Dependence of the lattice parameter a of Nb3Sn (Pm-3n) on the pressure

To find the pressure for which the lattice parameter a of Nb3Sn (Pm-3n) is 5.2189 Å (within 0.0050 Å), I ran a series of PBEsol calculations in the unnamed code. Only 0, 3, 6 and 9 GPa can be used as settings.

The first run, at 0 GPa, gives 5.2588 Å. At this point the result was too high. It is known that pressure usually shortens the lattice parameters, so the next run used 3 GPa and gave 5.2298 Å.

Since the last step did not go far enough, I moved on to 9 GPa and obtained 5.1776 Å. Since the results at 3 GPa and 9 GPa bracket the target, the next run was at 6 GPa, between the two. It yields 5.2029 Å. I could not find a setting within the tolerance. The target of 5.2189 Å falls between the results for the adjacent settings 3 GPa and 6 GPa. The nearest result is that of 3 GPa, 5.2298 Å. Linear interpolation between the two gives an estimate of about 4.2 GPa for the target.